I want to find the biaxial strain in the (0001) plane at which Cs2ZrZn3F12 (R-3m) has a mean nearest-neighbour distance of 2.117 Å, within 0.003 Å. For this, I run r2SCAN calculations in VASP 6.6.1. The set of settings I can compute is fixed to 0, +1.2, +2.4 and +3.6 %, and no other setting can be checked.

I begin with a run at 0 % and obtain 2.112 Å. So far the value is too low. It is known that stretching a crystal usually moves its atoms apart. I therefore choose +2.4 % as the next setting and obtain 2.138 Å. The target lies between the results at 0 % and +2.4 %, so I run at +1.2 %, which lies between them. It gives 2.125 Å. The search ends without a match. Neighbouring settings 0 % and +1.2 % bracket the target of 2.117 Å, yet both results stay outside the tolerance. I record 0 % as the closest, with 2.112 Å, and note that linear interpolation puts the target at about +0.5 %.